Here the goal is a bulk modulus of 277 GPa, to within 4 GPa, and the candidates are 10 crystals that contain nitrogen. Using PET-OMat-S in UPET 0.3.1, we calculate them one at a time. Previous calculations provide a starting point: the formation energy of each candidate, shown here.

\begin{tabular}{lr}
\hline
candidate & formation energy (eV/atom) \\
\hline
YAl3N4 (Cmmm) & -1.17 \\
Sc4AlGaN6 (Cmmm) & -1.45 \\
Ta4VN5 (P-6m2) & -1.17 \\
Y3AlInN5 (R3m) & -1.16 \\
Zr3Hf3C2N2 (R-3) & -1.10 \\
ZrWSiN (R3m) & -0.44 \\
TiAlN2 (P4/mmm) & -1.36 \\
Ti3NbN4 (P4/mmm) & -1.55 \\
Ga4Sb2PN (R3m) & 0.03 \\
Al2GaN3 (I4/mmm) & -0.84 \\
\hline
\end{tabular}

Previous results give us a rule of thumb for crystals that contain nitrogen. When their formation energy is higher, their bulk modulus is mostly lower, and this guides the choice.

Our first calculation, for Y3AlInN5, gives 162 GPa. Since the value falls short, we look for a lower formation energy and choose Ti3NbN4, with -1.55 eV/atom. Its result is 274 GPa. That matches the target of 277 GPa, so this crystal is the one the search was after.